Screening crystals that contain cadmium for a target shear modulus

This section follows a search through 10 crystals that contain cadmium for a shear modulus of 18 GPa, with a tolerance of 1 GPa, where each candidate was calculated in turn with Stillinger-Weber in LAMMPS.

For each candidate, the volume per atom is already known from previous calculations and is shown below.

| candidate | structure | volume per atom (Å³) |
|---|---|---|
| Zn2CdTe2Se | Cm | 28.052 |
| Zn2CdHgS4 | R3m | 22.230 |
| Zn6Cd2Se3S5 | P3m1 | 22.026 |
| CdHg2Te3 | P3m1 | 33.793 |
| Cd4TeSe3 | Pmm2 | 29.159 |
| Zn2Cd2TeSe3 | Pm | 26.597 |
| Zn4CdTe4S | Imm2 | 27.540 |
| Zn3CdHg2Te3Se3 | P31m | 27.741 |
| ZnCd3Te2Se2 | Amm2 | 29.319 |
| Cd3HgTe4 | P-43m | 33.910 |

Since earlier results for crystals that contain cadmium mostly pair a larger volume per atom with a lower shear modulus, candidates were chosen with this in mind. Zn2Cd2TeSe3 is taken first, and its shear modulus comes to 30 GPa. Being too high, the result leads to Cd3HgTe4, a candidate with a larger volume per atom of 33.910 Å³. Its calculation gives 18 GPa. Cd3HgTe4 meets the target with 18 GPa, close to 18 GPa, after two runs in all.